We look for the biaxial strain in the (0001) plane that brings the volume per atom of AlN (wurtzite) to 10.55 Å³, to within 0.02 Å³, calculating with PBE in Quantum ESPRESSO 7.5. The settings available for the runs were -1.5, -0.75, 0, +0.75 and +1.5 %, and no others.

Our first run is at +0.75 %, and it comes out at 10.79 Å³. The value so far is too high. Since stretching a crystal usually gives it more volume, the next setting should lie on the side that corrects this, so we try -0.75 %, which gives 10.55 Å³. That is close enough to the target of 10.55 Å³, and the search stops after two runs.